**Adjusting the biaxial strain in the (100) plane until Zn5CdS6 (Cm) has the required volume per atom**

Which biaxial strain in the (100) plane puts the volume per atom of Zn5CdS6 (Cm) at 21.348 Å³, within 0.030 Å³? Calculations with PET-OMat-S in UPET settle it. Runs are only available at 0, +0.8, +1.6 and +2.4 %.

I started at 0 % and got 21.134 Å³. The value is too low, and since stretching a crystal usually gives it more volume, the next run uses +1.6 %. It gives 21.538 Å³. The last two runs, joined by a straight line, put the target near +0.85 %. The closest available, +0.8 %, gives 21.335 Å³. That is within the tolerance, so the search stops here.